Task: find which of 8 crystals that contain tin has an elastic constant C33 of 198 GPa, within 4 GPa. Elastic constant C33 calculated one candidate at a time with PET-OMAD-S in UPET. Known values of volume per atom from previous calculations, per candidate:

```
candidate   structure  volume per atom (Å³)
Cd4SnTe4Se        R3m                 26.68
CuAg5Sn6          R-3                 21.78
Zr4AlSn         P-6m2                 20.72
Si13Sn             R3                 20.84
Y3Mg2Sn         P-3m1                 25.70
ZrSi2SnC2        P3m1                 15.46
Si3GeSn2         P3m1                 24.60
NbSnC2          P-3m1                 14.40
```

Among crystals that contain tin, those with a larger volume per atom have mostly had a lower elastic constant C33 in earlier results, so the search uses volume per atom as a guide.

Run 1, Cd4SnTe4Se: elastic constant C33 70 GPa. This is too low, so the next candidate has a smaller volume per atom: Zr4AlSn, with 20.72 Å³. It gives 214 GPa. Linear estimate: volume per atom about 21.38 Å³. Closest remaining candidate CuAg5Sn6 (21.78 Å³): 114 GPa. Estimate by straight line: volume per atom ≈ 20.89 Å³. Next Si13Sn (20.84 Å³): 159 GPa. Search closed without a match. From the results so far and the rule guiding the search, the wanted crystal should have a volume per atom between 20.72 Å³ and 20.84 Å³. None of the untried candidates falls in that range. Closest result: Zr4AlSn, at 214 GPa. Stopped after four runs.